The aim is the biaxial strain in the (0001) plane at which LaYAl2O6 (R32) has a volume per atom of 10.70 Å³ (tolerance 0.03 Å³). Runs were done with PBEsol in VASP. The setting can only take the values -1.6, -0.8, 0, +0.8 and +1.6 %.

The initial calculation at 0 % gives 10.46 Å³. The last value is too low, and stretching a crystal usually gives it more volume. The next setting is therefore +0.8 %, with a result of 10.59 Å³. Fitting a line through the last two results puts the target near +1.48 %. I ran the nearest setting, +1.6 %: 10.71 Å³. This meets the target within the tolerance. Total: three runs.